The band gap of crystals of space group R3m that contain sulfur: locating a chosen value

Which of 13 crystals of space group R3m that contain sulfur has a band gap of 3.06 eV, within 0.10 eV? The band gap is calculated with PBE0@PBE in GPAW 26.7.0 for one candidate at a time. All structures had first been relaxed with PBEsol. For every candidate the mean atomic mass is already known, as listed below.

```
candidate	mean atomic mass (u)
Mg2SeS	39.9
Cs2SI3Br3	102.0
ZnHgSeS	94.3
MgZnS2	38.5
Rb2SI3Br3	91.5
LiGaS2	35.2
CsKSI3Br3	91.6
CdPbSeS	107.7
MgPbSeS	85.6
Mg2TeS	52.1
BeCdSeS	58.1
B2CS	16.4
MgCdS2	50.2
```

The choice is guided by earlier results for crystals of space group R3m that contain sulfur: in these, a higher mean atomic mass mostly comes with a smaller band gap.

The search starts with MgPbSeS, which gives 1.80 eV. Since the result is too low, the next candidate has a lower mean atomic mass. This is Mg2SeS, at 39.9 u, and it gives 4.37 eV. A straight line through the last two results puts the target at a mean atomic mass of about 63.2 u. Of those left, BeCdSeS comes nearest (58.1 u), and it gives 3.61 eV. No crystal was found. According to the guiding rule and the values computed so far, the wanted structure should have a mean atomic mass between 58.1 u and 85.6 u, but no untried candidate has a value in that range. The closest result was the 3.61 eV obtained for BeCdSeS.